**Tuning the minimum direct gap of Si5SnC6 (P3m1) by strain along [0001] under uniaxial stress**

The minimum direct gap of Si5SnC6 (P3m1) is to be brought to 1.597 eV, within 0.040 eV, by choosing the strain along [0001] under uniaxial stress. The calculations use GPAW with PBEsol. Calculations can be done at 0, +1.5, +3 and +4.5 % and at no other setting.

A first calculation at 0 % yields 2.288 eV. A value that is too high at the outermost setting leaves a single direction open. The search therefore continues with +1.5 % and obtains 2.269 eV. Moving in the same direction, since the last step did not go far enough, the next run at +3 % yields 1.939 eV. A linear estimate from the last two runs puts the target at about +4.6 %. The nearest available setting, +4.5 %, gives 1.575 eV. With this value the target of 1.597 eV is met, and no further run is needed.

For reference, the runs are listed below in the sequence in which they were performed.

```
strain (%)  minimum direct gap (eV)
0                             2.288
1.5                           2.269
3                             1.939
4.5                           1.575
```